From a set of 13 crystals of space group Cm, a crystal with a minimum direct gap of 1.44 eV, within 0.10 eV, is to be found by successive G0W0@PBE calculations with VASP. Prior to these calculations, all structures were relaxed with PBE. The mean atomic mass of each candidate, known beforehand, is listed below.

\begin{tabular}{lr}
\hline
candidate & mean atomic mass (u) \\
\hline
AlGa3O6 & 33.21 \\
Al5InP6 & 36.30 \\
Ga5InP6 & 54.11 \\
InP2N3 & 36.46 \\
YGa2InO6 & 43.92 \\
AlBN2 & 16.45 \\
Al3SbAsP & 51.43 \\
SiGe & 50.36 \\
SiGeN2O & 28.95 \\
Ga4As3P & 66.83 \\
HfIn2GeO7 & 53.89 \\
Zn3CdO4 & 46.57 \\
Ge2TeS & 76.23 \\
\hline
\end{tabular}

The choice of candidates is guided by earlier results for crystals of space group Cm, in which those with a higher mean atomic mass mostly show a smaller minimum direct gap.

The search begins with Al5InP6, for which a minimum direct gap of 2.68 eV is calculated. Since this result is too high, a crystal with a higher mean atomic mass is selected next: SiGe, with 50.36 u, which gives 1.47 eV. The target of 1.44 eV is thus met by this crystal, and no further candidates were examined.